Calculations with PBEsol, performed in Quantum ESPRESSO, are used to determine the pressure at which SnSiO4 (Cmmm) attains a density of 6.006 g/cm³, within 0.020 g/cm³. The admissible settings for a run are limited to 0, 2, 4 and 8 GPa.

The search begins at 0 GPa, where the result is 5.872 g/cm³.

At this stage the result was too low. It is known that pressure raises the density. Accordingly, the search moved to 4 GPa, where the calculated value was 5.968 g/cm³.

The change was in the right direction but insufficient. Continuing to 8 GPa gives 6.058 g/cm³.

No setting was found. The results for 4 GPa and 8 GPa enclose the target of 6.006 g/cm³ without either lying within the tolerance. A straight line between them meets the target at about 5.7 GPa. Of the two, 4 GPa gives the nearer value, 5.968 g/cm³.

The following table gives all runs in order of execution.

```
pressure (GPa)  density (g/cm³)
0                         5.872
4                         5.968
8                         6.058
```